The task is to find, among 12 crystals of space group Fm-3m, one with a shear modulus of 28 GPa, within 3 GPa. Candidates are calculated one by one with MACE-MPA-0 in MACE 0.3.16.

We start from known values. Earlier calculations give the following mean nearest-neighbour distance for the candidates:

| candidate | mean nearest-neighbour distance (Å) |
|---|---|
| MnCo6Pt | 2.5594 |
| Ca6Sb2AsN | 2.6907 |
| La2TiCuO6 | 2.1131 |
| Cr3Mo | 2.5628 |
| PrMg3 | 3.2079 |
| TaFe3 | 2.5651 |
| BaCa3 | 3.9204 |
| Sr2TiGeO6 | 2.0904 |
| Ca2TiReO6 | 2.1189 |
| Sr2TiSnO6 | 2.1484 |
| Sc6Al2O | 2.4051 |
| Sr2TiPbO6 | 2.1690 |

Among crystals of space group Fm-3m, earlier results link the two properties. When the mean nearest-neighbour distance is larger, the shear modulus is mostly lower. The choice follows this. The first candidate is Sc6Al2O. Its shear modulus comes out at 45 GPa. The result is above the target. So the next pick is Ca6Sb2AsN, with a larger mean nearest-neighbour distance of 2.6907 Å. It gives 26 GPa. The tolerance is met, so this is the crystal we wanted.